# A search over crystals that contain arsenic for a given band gap

Which of these 12 crystals that contain arsenic has a band gap of 1.811 eV, within 0.070 eV? To find out, I calculate the band gap for one candidate at a time with r2SCAN+D3(BJ) in VASP. The relaxation of the structures was done separately, with PBE, before these calculations.

For every candidate the mean atomic mass is already available, as shown in the following table.

| candidate | structure | mean atomic mass (u) |
|---|---|---|
| AlGaAsN | Pmm2 | 46.4 |
| Al4AsP3 | I2_12_12_1 | 34.5 |
| In2SbAs | Pmm2 | 106.6 |
| Ga4As3P | I-42m | 66.8 |
| Na3AsP2H18 | P-3m1 | 9.3 |
| AlIn3Sb3As | Pmmm | 101.5 |
| GaInAsN | Pm | 68.4 |
| Al3Ga3BiSb3As2 | Cm | 84.5 |
| Al3As2P | I-4m2 | 43.6 |
| AlIn3AsP3 | Pmmm | 67.4 |
| Li3As | P6/mmm | 23.9 |
| Ga5AsP4 | Cm | 54.7 |

What helps here is that, for crystals that contain arsenic, earlier results show a higher mean atomic mass mostly going with a smaller band gap. I picked candidates on that basis. First came AlIn3Sb3As. Its band gap came out at 0.000 eV. That is too low, so the next candidate has a lower mean atomic mass: Al4AsP3, with 34.5 u. It gave 1.867 eV. That matches the target of 1.811 eV within the tolerance, so this is the crystal I was looking for. It took two runs to find it.